## Maximum atomic spin moment of FeSe (Cmme) as a function of biaxial strain in the (001) plane

Target: a maximum atomic spin moment of 2.91 μB for FeSe (Cmme), within 0.01 μB. Setting varied: biaxial strain in the (001) plane. Method: LAK in VASP. Structure relaxation was done with rev-vdW-DF2 prior to the calculations listed here. The data set covers -1.2, 0, +1.2 and +2.4 % and no other settings.

Run 1 is at 0 %. The result is 2.88 μB. The result is below the target. A second run at +2.4 % shows the direction. It gives 2.94 μB. A straight line through the last two runs reaches the target at about +1.2 %. The nearest available setting is +1.2 %. It gives 2.91 μB. The result is within the tolerance, so no further run is needed.